## Selection from crystals of four elements by Debye temperature

Calculations with MACE-MPA-0 in MACE 0.3.16 are performed on one candidate at a time to find which of 12 crystals of four elements has a Debye temperature of 208 K, within 10 K.

As a starting point, the mean nearest-neighbour distance of each candidate, as determined in earlier calculations, is shown below.

| candidate | structure | mean nearest-neighbour distance (Å) |
|---|---|---|
| Sn4Pb2Se3S3 | P2/m | 2.990 |
| Sc2AlGa3N6 | P31m | 1.957 |
| Zr2Hf3CN4 | R3m | 2.270 |
| Zr3Al3Cu2Pt | P-62m | 2.630 |
| Al3Ga5As4P4 | R3m | 2.419 |
| Mg2CdSe2S | Cmc2_1 | 2.532 |
| Zr2WMoSi8 | C222 | 2.597 |
| SiGeSn2O8 | I-4 | 1.796 |
| NbPtIrW | Pmm2 | 2.765 |
| MgZnSiS4 | Imma | 2.357 |
| TaNbCr2O8 | C222 | 2.001 |
| ZrHf2NbO8 | R3m | 2.183 |

For crystals of four elements, it is known from earlier results that the Debye temperature is mostly lower where the mean nearest-neighbour distance is larger. This relation served as a guide in the search.

The search is begun with Mg2CdSe2S, giving 236 K. The result lies above the target. Accordingly, Zr3Al3Cu2Pt, whose mean nearest-neighbour distance of 2.630 Å is larger, is calculated next and gives 353 K. For Zr3Al3Cu2Pt, the result departs from the target rather than approaching it, which shows that the mean nearest-neighbour distance does not fully determine the outcome. The search proceeds. To lower the result, a crystal with a larger mean nearest-neighbour distance is selected: Sn4Pb2Se3S3 (2.990 Å). Its calculation yields 204 K. This crystal meets the target within the tolerance and is thus the one being looked for.